# Finding the biaxial strain in the (001) plane at which Mg2Si (antifluorite) reaches a given volume per atom

Using LDA in GPAW 26.7.0, we search for the biaxial strain in the (001) plane at which the volume per atom of Mg2Si (antifluorite) lies within 0.05 Å³ of 20.06 Å³. In this exercise the calculations can be carried out only at the settings -2.25, -1.5, -0.75 and 0 %, so the answer must be chosen from among these values.

We begin at 0 % and obtain 20.40 Å³.
So far the value is too high. Since stretching a crystal usually gives it more volume, the next setting should lie on the side that corrects this, and we therefore try -1.5 %, which gives 19.93 Å³.
The straight line through the two latest runs meets the target at about -1.09 %. Taking the nearest available setting, -0.75 %, we find 20.16 Å³.
Both neighbouring settings, -1.5 % and -0.75 %, miss the target of 20.06 Å³, one from each side, and neither comes within the tolerance. We therefore take the closer, -0.75 %, with 20.16 Å³. A linear estimate between the two results suggests that the target would be met at about -1.08 %, a setting not among those available.